The aim was to find the biaxial strain in the (001) plane for which the effective hole mass of RbLiTa2O6 (Amm2) equals 1.740 mₑ within 0.006 mₑ. All runs used revPBE in SIESTA. Calculations are available only at the following settings: -3, -2, -1 and 0 %.

An initial calculation at 0 % yields 1.614 mₑ.

A value below the target at the limiting setting restricted the search to the settings on the opposite side. Accordingly, -1 % was chosen for the second run, and it gave 1.642 mₑ.

The last step went in the right direction but not far enough, so the next run was made further on, at -3 %. It gives 1.742 mₑ.

The result is within the tolerance, so no further runs were required.

Interpolated between the runs, exactly 1.740 mₑ would be attained at roughly -2.96 %.